**A search over the share of Ti replaced by Sb for a given lattice parameter a of TiO2 (Pnma)**

Using SevenNet-0 in SevenNet 0.13.0, we searched for the share of Ti replaced by Sb at which the lattice parameter a of TiO2 (Pnma) equalled 9.792 Å within 0.010 Å. Calculations were limited to the settings 0, 6.25, 12.5 and 25 %.

The search started with a run at 12.5 %, which gave 9.663 Å. The value was too low. Since one run could not tell us the direction, we tried 0 % next and obtained 9.527 Å. Drawing a straight line through the last two results, we estimated the target at about 24.4 %. We ran at 25 %, the nearest available setting, and obtained 9.791 Å. This was within the tolerance of the target, and the search ended after three runs.